# Finding the biaxial strain in the (0001) plane that gives NiS (NiAs type) a chosen density of states near the Fermi level

Using LDA in SIESTA 5.4.2, we look for the biaxial strain in the (0001) plane that brings the density of states near the Fermi level of NiS (NiAs type) to 0.583 states/eV per atom, with a tolerance of 0.003 states/eV per atom. The available settings are limited to -2.4, -1.2, 0, +1.2 and +2.4 %.

The first run, at 0 %, gives 0.598 states/eV per atom.

Since the value is too high and one run shows no direction, we add a run at -2.4 %. It comes out at 0.578 states/eV per atom.

At -2.4 % we are on one side of the target and at 0 % on the other. A run at -1.2 %, between the two, gives 0.585 states/eV per atom.

The result is close enough to the target, so we are done after three runs.

An interpolation between the runs puts exactly 0.583 states/eV per atom at about -1.54 %.